# Which of the crystals of four elements comes closest to the wanted effective electron mass

Which of 9 crystals of four elements has an effective electron mass of 0.33 mₑ, within 0.01 mₑ? The effective electron mass is calculated with LAK in VASP, one candidate at a time. Prior to the calculations, each structure was relaxed using r2SCAN. Earlier calculations give the band gap for every candidate. The values are as follows.

| candidate | band gap (eV) |
|---|---|
| AlGaBN3 (P3m1) | 3.829 |
| Y4AlGaN6 (Cm) | 2.428 |
| LiGaSiO4 (C2/m) | 4.634 |
| AlGaIn2S6 (P-6m2) | 1.169 |
| AlGa2BAs4 (Cm) | 1.048 |
| NaTeHO4 (P2_1/c) | 3.133 |
| K2AuSbCl6 (Fm-3m) | 0.565 |
| Cs3SbAsI9 (P3m1) | 1.577 |
| SnAsPS6 (R3) | 0.674 |

The choice is guided by earlier results for crystals of four elements. In these, a larger band gap mostly accompanies a larger effective electron mass. The first candidate is AlGaBN3. Its effective electron mass comes out as 0.42 mₑ. To bring the value down, a candidate with a smaller band gap is taken: Y4AlGaN6, at 2.428 eV. The result is 0.33 mₑ. This crystal is the one sought, and the search ends.